**BN (R3m): pressure required for a given lattice parameter c**

The aim was to find the pressure at which the lattice parameter c of BN (R3m) reached 9.1542 Å, within 0.0400 Å. This was determined by calculations with rev-vdW-DF2 in Quantum ESPRESSO 7.5. The available settings were limited to 0, 1.5, 3 and 4.5 GPa, and no runs were made at other values.

The first run, at 0 GPa, gave 9.7402 Å.

3 GPa was tried next and gave 9.1692 Å. It had been chosen because the value was too high and because pressure usually shortens the lattice parameters. This lay within the tolerance, and no further settings were tried.